**Selecting a crystal from crystals that contain boron by its band gap**

Which of 10 crystals that contain boron has a band gap of 5.860 eV, to within 0.200 eV? To answer this, the band gap is calculated candidate by candidate with BLYP, using Quantum ESPRESSO. The crystal structures were taken from an earlier relaxation with PBEsol.

For every candidate the mean atomic mass is known in advance, and it is given in the table below.

```
candidate	mean atomic mass (u)
FeNiB2 (Pmn2_1)	34
CrB2 (P6/mmm)	25
BAsO4 (I-4)	25
B2PN (Pmc2_1)	17
Fe3PtB4 (Pm)	51
Fe3CoB4 (Pm)	34
LiBO2 (P2_1/c)	12
BP (wurtzite)	21
BN (wurtzite)	12
ScIn3B2N6 (Cm)	41
```

Among crystals that contain boron, a higher mean atomic mass has in earlier results mostly gone together with a smaller band gap. The search uses this to decide which candidate to try.

1. As the first candidate we take BP. Its band gap comes out at 1.317 eV.
2. The result is below the target, so we continue with LiBO2, a candidate with a lower mean atomic mass (12 u), and obtain 5.814 eV.

This crystal thus meets the target within the tolerance, which concludes the search after two runs.